Out of 11 crystals that contain nitrogen, we want the one with a band gap of 2.4 eV, within 0.2 eV. Candidates are calculated in turn with PBE0@PBE, using GPAW. Structure relaxation was done first, with LDA, and the values here build on those structures.

Here is the mean atomic mass of every candidate, which we know beforehand.

```
candidate   structure  mean atomic mass (u)
Ge2N2O         Cmc2_1                  37.9
GaIn2N3         P-3m1                  56.9
Si2N2O         Cmc2_1                  20.0
Si3N4            P31c                  20.0
HfSi4GeN8         R3m                  34.0
Mg2SiGeN4          Pc                  25.7
GaAlN2           P3m1                  31.2
Mg4SiGe3N8         P1                  28.5
Ge3N4           Fd-3m                  39.1
Ga7InN8          P3m1                  44.7
MgSiN2         Pna2_1                  20.1
```

In earlier results for crystals that contain nitrogen, the band gap was mostly smaller where the mean atomic mass was higher. This tells us which candidate to try next.

The first candidate is Ge3N4, and its band gap comes out as 4.1 eV. Since that is too high, we choose GaIn2N3, with a higher mean atomic mass of 56.9 u, and obtain 2.3 eV. That matches the target 2.4 eV within the tolerance, so this is the crystal we wanted.